Which of 12 crystals of space group R3m has a minimum direct gap of 1.49 eV, within 0.05 eV? We calculated the minimum direct gap with PBEsol in VASP, one candidate at a time.

The candidates and their volume per atom, taken from earlier calculations, are given below.

```
candidate     volume per atom (Å³)
CaTiO2F2                     11.13
LaInTeSe                     32.71
AlGa4As4P                    22.19
MgZn3CdS5                    20.94
Zn2Cd5S7                     23.16
MgZn3CdSe5                   24.27
LiSbTeO                      19.04
AgNO3                        12.01
CdTe                         34.23
MgZn3CdTe5                   30.23
Mg3Cd2Te2Se3                 29.51
BaSrAsI                      37.64
```

Among crystals of space group R3m, a larger volume per atom mostly goes with a smaller minimum direct gap, according to earlier results. This trend guided the search.

1. The first calculation, for Mg3Cd2Te2Se3, gives 0.52 eV.
2. The result falls short of the target. LiSbTeO, with its smaller volume per atom of 19.04 Å³, gives 1.46 eV.

It is therefore the crystal we were looking for. The search took two runs.